# Choice of biaxial strain in the (0001) plane for a target density in TaNbN2 (P-6m2)

At what biaxial strain in the (0001) plane does TaNbN2 (P-6m2) have a density of 11.67 g/cm³, to within 0.03 g/cm³? I find out with calculations in MACE, using MACE-MPA-0. Only the settings -3.6, -2.4, -1.2 and 0 % are open to calculation.

A first calculation at 0 % yields 11.49 g/cm³. The value so far is too low. Since stretching a crystal usually lowers its density, I move to −2.4 %, which gives 11.88 g/cm³. A straight line through the last two runs reaches the target at about −1.1 %. The nearest setting available is −1.2 %, which gives 11.68 g/cm³. With this value inside the tolerance, the search is complete after three runs.